To find the biaxial strain in the (001) plane at which Te (Pm-3m) attains an in-plane stress of -2.9 GPa, within 0.3 GPa, we performed a series of LDA calculations with VASP. Since runs are possible only at -2, -1, +1 and +2 %, the answer is restricted to these values.

At +2 %, the initial run gives 2.4 GPa. It is known that more stretching needs more tensile stress. As the current result was too high, this pointed to -1 % as the next setting, and the run there gave -1.4 GPa. The straight line defined by the last two results crosses the target at approximately -2.2 %, so the next run was made at -2 %, the nearest available setting. It yields -2.7 GPa. This is close enough to the target of -2.9 GPa to fall within the tolerance, which ended the search.